Which strain along [0001] under uniaxial stress puts the mean nearest-neighbour distance of Ga5InAsP5 (P3m1) at 2.432 Å, allowing 0.001 Å either way? Runs with GFN1-xTB in tblite 0.8.0 provide the answer. The calculations could be run only at -1, 0, +1 and +2 %.

The search begins at 0 %, which gives 2.440 Å. A known effect guides the next step: stretching a crystal usually moves its atoms apart. The value so far is too high. So the search moves to -1 %. That run gives 2.432 Å. This result is close enough to the target of 2.432 Å. The search is over after two runs.